**Finding the pressure that gives Ti (bcc) a chosen lattice parameter a**

The target is a lattice parameter a of 3.2458 Å for Ti (bcc), within 0.0080 Å, and the variable to adjust is the pressure. Each run was a calculation with PBE in VASP 6.6.1. In practice, runs were possible at the following settings and no others: 0, 5, 10 and 20 GPa.

A first run was made at 10 GPa, and the result is 3.1622 Å. It is known that pressure usually shortens the lattice parameters. As the result up to this point was too low, this pointed towards 0 GPa, which gave 3.2497 Å. This lies close enough to the target of 3.2458 Å, and the search was therefore stopped after two runs.